The question is simple to state: what biaxial strain in the (001) plane gives Sr2Pd3PtAs4 (Cm) a mean nearest-neighbour distance of 2.658 Å, to within 0.001 Å? Calculations with PET-MAD-S 1.6 in UPET provide the answer. The settings at which I am able to carry out runs are -2.4, -1.2, 0, +1.2 and +2.4 %.

I begin at 0 %, which gives 2.641 Å. My result is too low at this point. Since stretching a crystal usually moves its atoms apart, the next setting should be +2.4 %. It gives 2.661 Å.

The target lies between the results at 0 % and +2.4 %, so I try +1.2 %, which lies between them. It gives 2.656 Å. Neither +1.2 % nor +2.4 % gives a result within the tolerance, although the target of 2.658 Å lies between them and no setting is available in between. The closest is +1.2 % with 2.656 Å. Interpolating linearly, I estimate that the target is reached at about +1.7 %.